### Solution sheet: pressure and the density of KH (rock salt)

We look for the pressure that brings the density of KH (rock salt) to 1.89 g/cm³. A deviation of 0.04 g/cm³ is allowed. The method is PBEsol, in Quantum ESPRESSO. The available settings are 0, 1.5, 3 and 6 GPa, and no others.

At 0 GPa, the first run gives 1.54 g/cm³. The result is too low. Recall that pressure raises the density. We therefore try 3 GPa and get 1.78 g/cm³. The last step went the right way, but not far enough. The next run is at 6 GPa, further on. It gives 1.96 g/cm³. Settings 3 GPa and 6 GPa are neighbours. The target 1.89 g/cm³ lies between their results. Neither result is close enough. 6 GPa comes closest, with 1.96 g/cm³. On a straight line between the two, the target is reached at about 4.8 GPa.

The table gives every run from above, in the order of calculation.

| pressure (GPa) | density (g/cm³) |
|---|---|
| 0 | 1.54 |
| 3 | 1.78 |
| 6 | 1.96 |